## Finding the biaxial strain in the (0001) plane that gives Ga3InTeSe3 (P3m1) a desired band gap

Suppose we need the band gap of Ga3InTeSe3 (P3m1) to be 1.939 eV, within 0.040 eV. Calculations with PBE0@PBE in GPAW 26.7.0 tell us which biaxial strain in the (0001) plane achieves this. These calculations start from structures previously relaxed with PBE+D3(BJ). Calculations are available only at the following settings: -2.4, -1.6, -0.8 and 0 %.

The search opens with a run at −1.6 %, which gives 2.034 eV. The value is above the target, but a single run does not show the direction, so we try −2.4 % next and obtain 2.166 eV. Following a straight line through the previous two results leads to about −1.02 %, so the next run is at −0.8 %. It gives 1.840 eV. The search ends without a match. The target of 1.939 eV lies between the results for −1.6 % and −0.8 %, two neighbouring settings, yet neither is close enough. Of the two, −1.6 % comes nearest, with 2.034 eV. Interpolating linearly between them places the target at roughly −1.21 %.